The task is to find the share of Si replaced by Ga at which the lattice parameter a of SiGe (zinc blende) reaches 5.6995 Å, within 0.0020 Å. GFN1-xTB calculations in tblite provide the answer. The available runs cover 0, 3.7, 6.25 and 12.5 % and no settings in between.

A first calculation at 6.25 % returns 5.7125 Å. Too high. Since one point does not fix the direction, a second run at 3.7 % follows and yields 5.7097 Å. The step helps but does not reach the target. The next run, at 0 %, gives 5.6995 Å. This lies within the tolerance around the target of 5.6995 Å, so the search stops after three runs.